**Tuning the minimum direct gap of Ba2ZrSnO6 (P4/mmm) by varying the biaxial strain in the (001) plane**

The task is to find the biaxial strain in the (001) plane that gives Ba2ZrSnO6 (P4/mmm) a minimum direct gap of 2.89 eV within 0.02 eV. Each run is an r2SCAN calculation in the unnamed code. Before these calculations, the structures had been relaxed with PBE. We can run the calculations at -1.2, 0, +1.2 and +2.4 % and at no other setting.

The first run, at 0 %, gives 2.99 eV. Too high, and one result says nothing about the direction. The next run, at −1.2 %, gives 3.09 eV.

A straight line through the last two runs reaches the target at about +1.2 %. The nearest available setting is +1.2 %, which gives 2.88 eV. With 2.88 eV at +1.2 %, the target of 2.89 eV is met. The search took three runs.